### Crystals that contain magnesium with a given formation energy

Which of 10 crystals that contain magnesium has a formation energy of -0.95 eV/atom, within 0.07 eV/atom? The formation energy is calculated for one candidate at a time with HSE06 in VASP 6.6.1.

The volume per atom of each candidate, known from earlier calculations, is listed below.

```
candidate           volume per atom (Å³)
Mg3ZnC4N8 (C2)                    13.906
MgS (zinc blende)                 22.642
MgZnGaAgS4 (I-4)                  21.463
MgSnAs2 (I-42d)                   27.566
MgHgS2 (R-3m)                     24.344
MgNbVO6 (Cm)                      11.694
MgZnO2 (Pmc2_1)                   11.912
Mg3ZnSe2S2 (Pm)                   23.617
MgPb2SeS2 (I4/mmm)                24.825
MgGeSb2 (I-42d)                   31.301
```

The choice is guided by earlier results for crystals that contain magnesium, in which the formation energy is mostly higher where the volume per atom is larger. For MgZnO2, the first candidate, the formation energy comes out as -2.16 eV/atom. Since the value is too low, MgZnGaAgS4 follows, with its larger volume per atom of 21.463 Å³. The result is -0.93 eV/atom. This crystal is therefore the one sought, and the search ends.